The search covers 11 crystals that contain boron. Target: a band gap of 0.5 eV, within 0.1 eV. Each run is one vdW-DF-C09 calculation in SIESTA 5.4.2 for one candidate. Geometry: relaxed with PBE before the calculations shown here. The table below gives the mean atomic mass of all candidates. These values are known beforehand.

```
candidate  structure  mean atomic mass (u)
FeNiB2         I-4m2                 34.04
ScAlBN3         P3m1                 20.79
TaWB4          P-6m2                 68.00
AlGaBN3         P3m1                 24.92
VWB4           P-6m2                 46.34
LaAl2BO6         R32                 29.97
Y2Al5BN8        P3m1                 27.22
LaSc2BO6         R32                 33.56
Al2Ga3BN6       P3m1                 29.83
Y3Al2BN6        P3m1                 34.63
LaIn2BO6         R32                 47.54
```

In crystals that contain boron, mean atomic mass and band gap mostly move in opposite directions: a higher mean atomic mass goes with a smaller band gap. Earlier results show this, and we use it here.

The first candidate is LaSc2BO6. Its band gap comes out at 3.3 eV. Above the target. Next candidate: TaWB4, with a higher mean atomic mass of 68.00 u. Result: 0.0 eV. Too low. We move to a lower mean atomic mass and pick LaIn2BO6, whose mean atomic mass is 47.54 u. This gives 0.4 eV. So this is the crystal we were looking for.